Which of 15 crystals that contain zirconium has a band gap of 2.188 eV, within 0.100 eV? The band gap is calculated with LDA in GPAW, one candidate at a time. Earlier calculations give the following values of formation energy for the candidates:

```
candidate,formation energy (eV/atom)
ZrAs (rock salt),-1.1950
Sc4ZrHfSi2O14 (Cm),-3.6008
ZrSn2Pb3O9 (P4/mmm),-2.0441
ZrHfPb2O6 (P4mm),-2.8123
ZrSi5C6 (P3m1),-0.1235
Zr3SiO8 (Pmm2),-3.4698
ZrHf2Pb3O9 (P4/mmm),-2.7794
Zr3Co3Si2Ge (P-6),-0.8599
Zr2TiGeO8 (Pmm2),-3.1331
ZrHfS6 (Pm),-1.4180
ZrN (zinc blende),-1.7546
ZrGaIr4 (F-43m),-0.2613
Ba4ZrSnO8 (C2/m),-3.0830
Zr3SiO8 (R-3m),-3.4987
Zr5Si3 (P6_3/mcm),-0.8910
```

The choice is guided by earlier results for crystals that contain zirconium: where the formation energy is higher, the band gap is mostly smaller. Sc4ZrHfSi2O14 comes first and gives 4.626 eV. This is too high, so a crystal with a higher formation energy comes next: ZrN, with −1.7546 eV/atom. It gives 0.000 eV. A linear estimate from the last two results places the target near a formation energy of −2.6278 eV/atom. The closest remaining candidate is ZrHf2Pb3O9, at −2.7794 eV/atom, giving 2.345 eV. Too high. Next is ZrSn2Pb3O9, whose formation energy is higher at −2.0441 eV/atom, giving 2.161 eV. This crystal meets the target 2.188 eV within the tolerance and ends the search after four runs.